### What strain along [0001] under uniaxial stress gives FeNi3 (R-3m) the density we want?

At which strain along [0001] under uniaxial stress does the density of FeNi3 (R-3m) reach 8.77 g/cm³, give or take 0.01 g/cm³? Calculations with EAM in LAMMPS 22 Jul 2025 can answer that. Results can be obtained for -3.6, -2.4, -1.2 and 0 % and nothing in between.

The first run, at -2.4 %, gives 8.83 g/cm³. With the current value too high, we can use a simple physical fact. Stretching a crystal usually lowers its density. Following this, the search moves to 0 % and obtains 8.71 g/cm³. The last two runs, joined by a straight line, reach the target at roughly -1.2 %. So the next run is at -1.2 %, the nearest setting available, giving 8.77 g/cm³. That is close enough, and the search ends.